We look among 11 crystals of space group P3m1 for one whose maximum zone-centre phonon frequency without LO shift is 364.4 cm⁻¹, to within 8.0 cm⁻¹. Each candidate is calculated separately with PET-MAD-S 1.6+D3(BJ) in UPET. For every candidate, the mean nearest-neighbour distance is available from earlier calculations. They are listed below.

```
candidate	mean nearest-neighbour distance (Å)
YAgS2	2.5551
Ga3InTe4	2.6157
MgZnSe2	2.4740
Ga3InS4	2.3810
Al4TeSe2S	2.4656
Al2SbAs	2.5131
HgPbSe2	2.7349
GaAlAs2	2.4442
Ga3InSe4	2.4994
In8Te2Se5S	2.6792
YScAlN3	2.2074
```

The choice is guided by earlier results for crystals of space group P3m1, in which a larger mean nearest-neighbour distance mostly meant a lower maximum zone-centre phonon frequency without LO shift.

1. First candidate: HgPbSe2. Its maximum zone-centre phonon frequency without LO shift comes out at 172.0 cm⁻¹.
2. Too low, so we go to a smaller mean nearest-neighbour distance: Al2SbAs (2.5131 Å), which gives 357.2 cm⁻¹.

That fits, so the search stops with this crystal after two runs.